For AlP (wurtzite), the mean nearest-neighbour distance is to be brought to 2.3249 Å within 0.0020 Å by choosing the thickness of a film with (10-10) faces. Runs use r2SCAN+D4 in the unnamed plane-wave code. The available settings are 6.7, 10, 13.4 and 16.7 Å, and no others.

A first run is made at 16.7 Å. It gives 2.3331 Å. The first run used the setting at one end of the range, and its value was too high. Only settings on one side remain, so 13.4 Å is next. It gives 2.3258 Å. This lies close enough to the target of 2.3249 Å, and the search stops after two runs.